## Finding a crystal with a given ionisation energy among films with (001) faces

Among 9 films with (001) faces, the one with an ionisation energy of 6.351 eV is to be found, to within 0.100 eV. The candidates are calculated one at a time in VASP with r2SCAN+D3(BJ). A different method, PBEsol, had been used to relax the crystal structures before these calculations were made. Earlier calculations have provided the band gap of all candidates. They are collected in the following table.

```
candidate       crystal structure                     film  band gap (eV)
SiO2(001)                P4_12_12                    8.7 Å          4.155
Mg2ZnCdO4(001)                  –  12 Å, Cd at the surface          0.759
CaMgSi(001)                  Pnma                   16.5 Å          0.237
ZnBi(001)                    Pbca                    8.3 Å          0.248
MgZnO2(001)                     –  12 Å, Zn at the surface          1.705
SiGeSn(001)                  C2/m         16.0 Å, H-capped          0.803
BaSeS3(001)                P2_1/m                    6.8 Å          1.607
Ba2SnO4(001)               I4/mmm                   19.9 Å          3.082
RbCl(001)               rock salt                   16.3 Å          5.552
```

The choice of candidates can be guided by earlier results for films with (001) faces. In those, the ionisation energy was mostly higher when the band gap was larger.

1. A value of 5.189 eV is obtained for BaSeS3(001), the first candidate.
2. The value is too low. The next candidate is therefore Ba2SnO4(001), whose band gap of 3.082 eV is larger, and 3.914 eV is found for it.
3. The result for Ba2SnO4(001) has moved away from the target, against the rule of thumb. So band gap is not all that counts, and the search is continued. A larger band gap should bring the value up, so RbCl(001) is chosen, with 5.552 eV. Its result is 6.343 eV.

The crystal that was sought has thus been found.